Determination of the pressure yielding a specified lattice parameter c for Al4CuPt (P4/mmm)

Calculations with PBE in CP2K 2026.2 were used to find the pressure at which Al4CuPt (P4/mmm) attains a lattice parameter c of 5.7359 Å, within 0.0030 Å. Only the values 0, 2, 4 and 6 GPa can be sampled in the calculations.

At 0 GPa, the first calculation yielded 5.7551 Å. Because pressure usually shortens the lattice parameters, a value that is too high indicates on which side the next setting should lie. Accordingly, 4 GPa was tried, with a result of 5.7173 Å. A linear estimate from the last two runs places the target near 2.0 GPa. The run was made at 2 GPa, the closest setting available, and gave 5.7358 Å. With this, the target was reached to within the tolerance after three runs in total.